### Tuning the density of V2Se2S (P-3m1) by pressure

The question addressed here is what pressure gives V2Se2S (P-3m1) a density of 4.433 g/cm³, allowing a deviation of 0.060 g/cm³. It is answered by calculations with PBE+D3(BJ) in VASP 6.6.1. The setting may take the values 0, 1, 3 and 4 GPa and no others.

At 0 GPa, the initial calculation yields 4.276 g/cm³. So far the value is too low. It is known that pressure raises the density. The search therefore continues with 1 GPa, and the result is 4.558 g/cm³. The search ends without a setting that satisfies the tolerance. The target, 4.433 g/cm³, falls between the results for the adjacent settings 0 GPa and 1 GPa. Of these, 1 GPa comes closest, giving 4.558 g/cm³. Interpolating linearly, the target would be reached at approximately 0.6 GPa.